The aim of this part is to find the pressure at which the lattice parameter c of WSnS4 (P2/m) reaches 6.561 Å, to within 0.003 Å, using rev-vdW-DF2 calculations in VASP. Only the settings 0, 1, 2 and 3 GPa were available for the runs.

The first run, at 0 GPa, gives 6.579 Å. It is known that pressure usually shortens the lattice parameters. As the current value was too high, this pointed towards 2 GPa, and that run returned 6.540 Å.

The last two runs give a straight line that meets the target at roughly 0.9 GPa, and the run at the closest available setting, 1 GPa, gives 6.559 Å. Since this result lies within the tolerance, the search was complete after three runs.